Screening crystals that contain lithium for a target Young's modulus

To find a crystal among 9 crystals that contain lithium with a Young's modulus of 53.61 GPa (within 5.00 GPa), candidates were calculated one after another at the MACE-MPA-0 level using MACE.

Table entries below give the volume per atom of each candidate as known from earlier calculations.

| candidate | volume per atom (Å³) |
|---|---|
| LiAgGe (P6_3/mmc) | 17.18 |
| LiMnS2 (R-3m) | 15.96 |
| Li16Nb2P8O (R-3) | 16.05 |
| LiInO (P4/mmm) | 13.59 |
| Li4ZrTiO6 (C2) | 9.70 |
| Li2HgSiTeSe3 (P1) | 26.73 |
| LiGaNi3Cu3 (Amm2) | 11.72 |
| LiFePt2 (P4/mmm) | 13.78 |
| LiZn2Ru (Heusler) | 13.81 |

Earlier results for crystals that contain lithium show that those with a larger volume per atom mostly have a lower Young's modulus. This guides the choice among the candidates. The first candidate is LiZn2Ru, with a calculated Young's modulus of 87.05 GPa. Being too high, this led us to a candidate with a larger volume per atom, namely LiAgGe (17.18 Å³), for which the calculation gives 52.65 GPa. As this value agrees with 53.61 GPa within the tolerance, this is the crystal sought, and the search ends here.